At which strain along [010] under uniaxial stress does the maximum zone-centre phonon frequency without LO shift of PbZrO3 (Amm2) come to 520 cm⁻¹, within 1 cm⁻¹? We answer this with PET-OMat-S calculations in UPET. The search is limited to the settings -1.5, -0.75, 0, +0.75 and +1.5 %.

At 0 %, the first run yields 534 cm⁻¹. The value lies above the target. The direction is not yet known. So we try +0.75 %, which gives 526 cm⁻¹. Draw a straight line through the last two points. It meets the target near +1.31 %. At +1.5 %, the closest setting, we get 519 cm⁻¹. The target of 520 cm⁻¹ is met within the tolerance. The search stops here.